# Finding the pressure that gives In2CoCu (P-6m2) a desired volume per atom

At which pressure does the volume per atom of In2CoCu (P-6m2) come to 16.601 Å³, within a tolerance of 0.090 Å³? To answer this, a series of PET-OMat-S calculations was run in UPET. Calculations are available only at 0, 3, 6, 9 and 12 GPa, so the answer can be given only in terms of these settings.

A first calculation at 0 GPa gives a value of 17.189 Å³.

The value obtained so far is too high, and since pressure lowers the volume per atom, the next run was placed at 3 GPa, which gave 16.630 Å³.

This meets the target: at 3 GPa the value is 16.630 Å³, reached after two runs in total.